For LiAgS (Cmcm), the biaxial strain in the (010) plane giving an in-plane stress of −0.886 GPa within 0.090 GPa is sought by calculation (PBE+D3(BJ), VASP). Only the following settings are open for runs: -2, -1, +1 and +2 %.

At −1 % the first run gives −0.458 GPa. Current value: too high. Since more stretching needs more tensile stress, the next setting is −2 %. Result: −0.946 GPa. That meets the target −0.886 GPa within tolerance. Search stopped after two runs.